We look for the strain along [001] under uniaxial stress at which Ru5Si3 (Pbam) has a density of 9.750 g/cm³, within 0.006 g/cm³. The runs use LDA in VASP. The set of settings for which results can be obtained is limited to -2.4, -1.2, 0, +1.2 and +2.4 %.

Starting at +1.2 % gives 9.684 g/cm³. The current result is too low. It is known that stretching a crystal usually lowers its density. The search therefore moves to -1.2 %, which yields 9.747 g/cm³. The result lies within the tolerance, and the search stops here, after two runs.